Finding the right strain along [001] under uniaxial stress for a chosen volume per atom in Li3AsO4 (Pmn2_1)

The question here is which strain along [001] under uniaxial stress brings the volume per atom of Li3AsO4 (Pmn2_1) to 10.43 Å³, within 0.01 Å³. We answer it with PBEsol calculations in VASP. The choice is limited to the settings that can actually be calculated, namely -1.2, 0, +1.2 and +2.4 %.

The first run, at 0 %, gives 10.50 Å³.

The value so far is too high. Since stretching a crystal usually gives it more volume, the next setting to try is -1.2 %, which gives 10.43 Å³.

This is close enough to the target of 10.43 Å³, and the search stops.